Which of 10 crystals that contain fluorine has a band gap of 20.7 eV, within 0.2 eV? Candidates are calculated one after another with Hartree–Fock in the unnamed code. The following table gives the mean atomic mass of each candidate, known in advance.

```json
[
  {"candidate": "KZnF3", "structure": "cubic perovskite", "mean atomic mass (u)": 32},
  {"candidate": "ZnF2", "structure": "rutile", "mean atomic mass (u)": 34},
  {"candidate": "TlF", "structure": "Pbcm", "mean atomic mass (u)": 112},
  {"candidate": "BeF2", "structure": "P3_121", "mean atomic mass (u)": 16},
  {"candidate": "HgF2", "structure": "fluorite", "mean atomic mass (u)": 80},
  {"candidate": "CaZnF4", "structure": "I4_1/a", "mean atomic mass (u)": 30},
  {"candidate": "SrMgF4", "structure": "Cmc2_1", "mean atomic mass (u)": 31},
  {"candidate": "PbF2", "structure": "fluorite", "mean atomic mass (u)": 82},
  {"candidate": "RbZnF3", "structure": "cubic perovskite", "mean atomic mass (u)": 42},
  {"candidate": "SrF2", "structure": "fluorite", "mean atomic mass (u)": 42}
]
```

Earlier results for crystals that contain fluorine show that those with a higher mean atomic mass mostly have a smaller band gap. This is used to guide the choice of candidates. For SrF2, the first candidate, the band gap comes out as 18.4 eV. Too low. A lower mean atomic mass is chosen next, that of BeF2 (16 u), which yields 20.6 eV. With two runs made in total, this crystal is identified as the one sought.